Using AM05 in SIESTA, we look for the biaxial strain in the (001) plane at which In5As4P (Cm) has a volume per atom of 27.35 Å³, give or take 0.07 Å³. Calculations are available only at the following settings: -4.5, -3, -1.5 and 0 %.

We start at 0 % and obtain 28.26 Å³. The current value is too high. Since stretching a crystal usually gives it more volume, the next setting has to lie on the side that corrects this, which is -3 %. It gives 27.32 Å³. Since this is close enough to 27.35 Å³, within the tolerance, no further runs are needed. The search took two runs in total.